**Minimum optical phonon frequency of WS2 (P6_3/mmc) as a function of biaxial strain in the (0001) plane**

At which biaxial strain in the (0001) plane does the minimum optical phonon frequency of WS2 (P6_3/mmc) come to 22.18 cm⁻¹, within 0.50 cm⁻¹? Calculations with optB88-vdW in SIESTA give the answer. Keep in mind that runs exist for -1.5, 0, +1.5 and +3 % only.

At +1.5 %, the first run gives 26.94 cm⁻¹. This value is too high. With only one run we cannot tell in which direction to move, so we try 0 % next and get 29.34 cm⁻¹. The change went the wrong way, so we reverse and run at +3 %, which yields 21.91 cm⁻¹. The result lies within the tolerance, and no further runs are needed.

The runs described so far are summarised below, in the order in which they were made.

```
strain (%)  min. optical phonon at Γ (cm⁻¹)
1.5                                   26.94
0                                     29.34
3                                     21.91
```